Finding the share of Ti replaced by Ge at which TiO2 (P6_3/mmc) reaches a chosen electronic permittivity

This section shows how the share of Ti replaced by Ge needed for an electronic permittivity of 2.36 in TiO2 (P6_3/mmc) can be found by calculation. We accept a deviation of 0.04 and use PBEsol in VASP. Only the settings 0, 25, 50, 75 and 100 % are available for the calculations.

The first run, at 75 %, gives 2.52. We are above the target, and from one result we cannot yet tell the direction. We therefore calculate at 25 % as well, with the result 2.93. A linear estimate from the last two runs places the target near 95 %. The closest setting we can use is 100 %, and there the result is 2.38. The result meets the target of 2.36 within the tolerance, and no further runs are needed.